Calculations with PBEsol, run in SIESTA, are used here to find which of 12 crystals that contain yttrium has a band gap of 4.2 eV, within a tolerance of 0.2 eV, testing one candidate at a time.

The table below gives the formation energy for each candidate, taken from earlier calculations.

```
candidate,formation energy (eV/atom)
LuYSi2O7 (C2),-3.304
YTaO4 (P4/nbm),-3.439
YZn (CsCl type),-0.311
YSc4GaN6 (P4mm),-1.892
LuYIn6 (P4/mmm),-0.436
YScAl2O6 (I-42m),-3.382
YAl2InO6 (Imm2),-2.998
YTaN2 (P6_3/mmc),-1.878
Y5GaN6 (P-6m2),-1.639
YScIn2O6 (P-3m1),-2.599
YPt3B (R-3m),-0.772
Y2Sc2AlInN6 (C2),-1.620
```

Earlier results for crystals that contain yttrium show that those with a higher formation energy mostly have a smaller band gap. This trend guides the choice among the candidates.

1. Starting with YAl2InO6, we find a band gap of 2.2 eV.
2. The last result lies below the target, which calls for a lower formation energy. The candidate YTaO4, at −3.439 eV/atom, yields 4.1 eV.

The value now falls within the accepted range around the target, so this is the crystal the search was after.